**Looking through crystals of space group Cm to match a required band gap**

This search looked for a crystal among 14 crystals of space group Cm with a band gap of 1.9 eV, within 0.1 eV. The band gap was computed one candidate at a time, with PBE0@PBE in GPAW 26.7.0. All crystals had first been relaxed with PBEsol, and these structures were then used for the calculations. The mean atomic mass of each candidate was already known and is listed in the following table.

| candidate | mean atomic mass (u) |
|---|---|
| Al2SiGeO7 | 24.24 |
| Zn8TeSeS6 | 57.62 |
| AlGa2InS6 | 47.36 |
| Ba2ZrHf3Sn2O12 | 66.54 |
| Si7Sn | 39.41 |
| GaAlN2 | 31.18 |
| TaNb3O10 | 44.26 |
| Al6AsP5 | 32.64 |
| Ga2AsN | 57.09 |
| AlGaInP3 | 50.74 |
| Al3Ga2InSb6 | 88.81 |
| Al4GaInSb2As4 | 69.64 |
| Y3Ga3In2N8 | 51.10 |
| Zn10TeSe8S | 72.26 |

Among crystals of space group Cm, a higher mean atomic mass had mostly come with a smaller band gap in earlier results, so this trend was followed when picking candidates.

The first candidate was GaAlN2, with a calculated band gap of 5.0 eV. Since the result was above the target, I moved to a higher mean atomic mass and took Al4GaInSb2As4 (69.64 u). This gave 2.1 eV. A straight line through the last two results put the target at a mean atomic mass of about 72.29 u. Of the remaining candidates, Zn10TeSe8S came closest, with 72.26 u, and it gave 2.7 eV. With Zn10TeSe8S, the value moved away from the target instead of toward it. This showed that the mean atomic mass alone did not decide the result, and the search was continued. Since the result was above the target, I moved to a higher mean atomic mass and took Al3Ga2InSb6 (88.81 u). This gave 1.9 eV. This matched the target of 1.9 eV, and the search was stopped.